# Density of GeSn (Imm2) as a function of biaxial strain in the (010) plane

Goal: find the biaxial strain in the (010) plane at which the density of GeSn (Imm2) reaches 5.61 g/cm³, within 0.01 g/cm³. Calculations with GFN1-xTB in tblite. The grid of settings is fixed at -1, 0, +1 and +2 %, so every run has to use one of these.

The first calculation, at +1 %, returns 5.53 g/cm³.

Current result: too low. Because stretching a crystal usually lowers its density, 0 % is the setting to try next. The run gives 5.57 g/cm³.

A straight line through the last two runs reaches the target near -1.0 %. Nearest available setting -1 % gives 5.61 g/cm³.

Close enough to the target of 5.61 g/cm³. Search finished.